**Target surface energy for PtBi2 (I4/mmm): search over thickness of a film with (100) faces**

Goal: a surface energy of 0.79 J/m² for PtBi2 (I4/mmm), within 0.01 J/m², by varying the thickness of a film with (100) faces. All runs use PBEsol in GPAW 26.7.0. Only the settings 5.1, 6.8, 8.5 and 10.2 Å are available for runs.

Run 1 at 6.8 Å: 0.69 J/m². The value is too low. With only one run the direction is unknown, so the next run probes 5.1 Å and gives 0.79 J/m². That is close enough to 0.79 J/m², and no further runs are made.